Screening crystals of four elements for a prescribed effective electron mass

This search goes through 10 crystals of four elements to find an effective electron mass of 0.22 mₑ within 0.03 mₑ. The calculations use rev-vdW-DF2 in VASP, one candidate at a time.

We list the minimum direct gap of the candidates in the table below. The values are taken from earlier calculations.

```
candidate         minimum direct gap (eV)
In4TeSeS2 (Cm)                       0.36
AgBiPCl (R3m)                        1.27
K2TaNbO6 (R3m)                       1.95
Al2B4PN5 (Cm)                        1.41
AlB3AsN3 (Imm2)                      2.08
AlB3As2N2 (Pmm2)                     0.99
MgSnP2S6 (C2)                        2.07
SnPbCl2O2 (Pc)                       2.43
AlBCO (P3m1)                         1.77
Sn8Te2Se5S (Pm)                      0.75
```

Earlier results for crystals of four elements show that those with a larger minimum direct gap mostly have a larger effective electron mass. This guides the choice among the candidates. The first candidate is Al2B4PN5, with an effective electron mass of 0.79 mₑ. Since the value is too high, In4TeSeS2 is taken next for its smaller minimum direct gap of 0.36 eV. The result is 0.09 mₑ. From a straight line through the last two results, the target lies at a minimum direct gap of about 0.55 eV. The next candidate is Sn8Te2Se5S, with 0.75 eV. Its result is 0.21 mₑ. The result agrees with the target of 0.22 mₑ within the tolerance. This crystal is the one looked for.